Finding a wanted density among crystals of space group Fd-3m that contain niobium

Among 8 crystals of space group Fd-3m that contain niobium, you look for a density of 8.406 g/cm³, with a tolerance of 0.090 g/cm³. The calculations run one by one in Quantum ESPRESSO with PBEsol.

For each candidate you already know the mean atomic mass, as listed here.

| candidate | mean atomic mass (u) |
|---|---|
| TiNbC2 | 41.20 |
| Nb2Pb2O7 | 64.75 |
| Nb2CN | 52.96 |
| NbW | 138.37 |
| ZrNbN2 | 53.04 |
| Ca2Nb2O7 | 34.36 |
| Nb2Cd2O7 | 47.51 |
| Nb | 92.91 |

The choice follows a trend from earlier results for crystals of space group Fd-3m that contain niobium. Where the mean atomic mass is higher, the density is mostly higher as well. The search begins with Ca2Nb2O7. The calculation yields a density of 4.459 g/cm³. Since the value falls short of the target, Nb comes next, with a higher mean atomic mass of 92.91 u. It gives 8.459 g/cm³. That matches the target of 8.406 g/cm³, and the search ends after two runs.